The search covers 10 crystals of space group P-6m2 that contain aluminium, with a target elastic constant C11 of 67.40 GPa and a tolerance of 6.00 GPa. Calculations are made with PBE in the unnamed plane-wave code, one candidate at a time. From previous calculations, the volume per atom is available for each candidate. These values are given below.

```
candidate,volume per atom (Å³)
Al4AsPS3,19.70
LiY6Al,28.36
Al4P2S3,19.06
AlGaIn2O6,11.61
ScAlIn2O6,12.23
Al4As2S3,20.13
Y2ScAlO6,12.89
ScAlBi2O6,14.09
Lu2ScAlO6,12.52
Al2InCuO4,11.20
```

Among crystals of space group P-6m2 that contain aluminium, a larger volume per atom has mostly been found together with a lower elastic constant C11 in earlier calculations, and the search is guided accordingly. The search starts with Al4P2S3, for which 153.71 GPa is obtained. Too high. A larger volume per atom is chosen next, that of Al4As2S3 (20.13 Å³), which yields 128.24 GPa. The result is too high. LiY6Al, whose volume per atom is larger at 28.36 Å³, follows and gives 67.70 GPa. With three runs made in total, this crystal is identified as the one sought.